Dependence of the mean nearest-neighbour distance of Cs2SnCl6 (Fm-3m) on thickness of a film with (110) faces

The question was at which thickness of a film with (110) faces the mean nearest-neighbour distance of Cs2SnCl6 (Fm-3m) comes to 2.678 Å, within 0.001 Å. We answered it with PBEsol calculations in GPAW. No setting other than 3.7, 7.3, 11 and 14.6 Å is accessible to the calculations.

The initial run at 14.6 Å resulted in 2.695 Å. Starting at the limit of the range, the first run gave too high a value. The remaining settings all lie on one side of it. Of these, 11 Å comes next. Its run gives 2.692 Å. Since the last step moved toward the target without reaching it, we went on to 7.3 Å. This gave 2.679 Å. This lies within the tolerance of the target value. No further runs are needed.